CoNiSi4 (C2/m): finding the biaxial strain in the (010) plane that gives the wanted volume per atom

We want the volume per atom of CoNiSi4 (C2/m) to be 12.75 Å³, give or take 0.04 Å³. The setting we change is the biaxial strain in the (010) plane. Each run is a PBE calculation in VASP. Only a fixed set of settings can be run: -4.5, -3, -1.5 and 0 %.

At 0 %, the first run gives 12.98 Å³.
The last value was too high. Since stretching a crystal usually gives it more volume, the right move is toward −1.5 %. The result there is 12.74 Å³.
That falls within the tolerance. We are done after two runs.
Between the runs, interpolation gives about −1.44 % for exactly 12.75 Å³.